## KBr (CsCl type): adjusting share of K replaced by Cs to reach a set volume per atom

At what share of K replaced by Cs does KBr (CsCl type) have a volume per atom of 36.211 Å³, within 0.500 Å³? SevenNet-l3i5 runs in SevenNet 0.13.0 are used to find out. Runs are possible only at 0, 25, 50, 75 and 100 %.

A first calculation at 50 % returns 38.403 Å³.

The value exceeds the target. To find the direction, a second run is made at 25 %. Result: 35.971 Å³.

Close enough to 36.211 Å³. The search stops after two runs.

Interpolation between the runs puts exactly 36.211 Å³ at roughly 27.5 %.